This workflow searches for the biaxial strain in the (0001) plane that brings the strain normal to the plane of GaInAsP (R3m) to 0.64 % (tolerance 0.10 %). Each run is an LDA calculation in VASP. Calculations can be carried out only at -2.4, -1.2, +1.2 and +2.4 %, so any answer is restricted to these settings.

Starting at +1.2 % gives a value of -0.64 %. Because a crystal that is stretched in a plane usually gets thinner across it and the current value is too low, the workflow selects -1.2 % as the next setting. It returns 0.68 %. This meets the target of 0.64 % within the tolerance, which concludes the search.